Finding the thickness of a film with (010) faces that gives CrSb2 (Pnnm) a target surface energy

This page tracks a search for the thickness of a film with (010) faces that brings the surface energy of CrSb2 (Pnnm) to 0.674 J/m² within 0.005 J/m², with each run done in the unnamed plane-wave code at the PBE level. Only the settings 3.4, 6.9, 10.3 and 13.8 Å are available for runs, so the search is limited to these.

The first run, at 13.8 Å, gives 0.780 J/m².

Since the extreme setting we began with gave a value that was too high, the search could only proceed in one direction. Running 6.9 Å next gave 0.742 J/m².

The change was in the right direction but not large enough, so the next run at 3.4 Å goes further and gives 0.674 J/m².

That does it: 3.4 Å gives 0.674 J/m², within the tolerance of the target, after three runs altogether.